Which of 12 point defects in crystals that contain sulfur has a change in volume per atom of 1.88 %, within 0.20 %? The change in volume per atom is calculated for one candidate at a time. The calculations use WC in SIESTA. The table below shows the distance to the site's neighbours for each candidate. These values come from earlier calculations.

| candidate | crystal structure | defect | mean distance to neighbours (Å) |
|---|---|---|---|
| Zn8SeS7 | P3m1 | 4.76% Cl | 2.51 |
| Mg3ZnS4 | Pm-3m | Ag-doped, cell of 32 atoms | 2.69 |
| ZnCu2GeSe2S2 | Pmn2_1 | 25% I | 2.74 |
| NaH3SO5 | Cc | 5% N | 1.06 |
| Li2ZnSnS4 | I-4 | Ga-doped, cell of 32 atoms | 2.30 |
| ZnCd4Se2S3 | R3m | 25% Al | 2.40 |
| PtS | P4_2/mmc | Bi-doped, cell of 32 atoms | 2.69 |
| Cd5Te4S | R3m | I-doped, cell of 30 atoms | 3.03 |
| VAg3Se3S | R3m | Cl-doped, cell of 32 atoms | 2.63 |
| CaHgSO | P6_3mc | In-doped, +1.6% biaxial strain in the (0001) plane, cell of 32 atoms | 2.25 |
| Zn2CdS3 | P3m1 | Al-doped, cell of 24 atoms | 2.30 |
| ZnCd2HgSe3S | Pm | Sb-doped, cell of 32 atoms | 2.69 |

Among point defects in crystals that contain sulfur, a larger distance to the site's neighbours mostly goes with a larger change in volume per atom. Earlier results show this. We use it to pick the next candidate.

ZnCd4Se2S3 with 25% Al is calculated first. The result is -2.35 %.

Too low. The next candidate needs a larger distance to the site's neighbours. That is I-doped Cd5Te4S, at 3.03 Å. Its result is 1.81 %.

That is close enough to 1.88 %. So this crystal is the answer. It took two runs.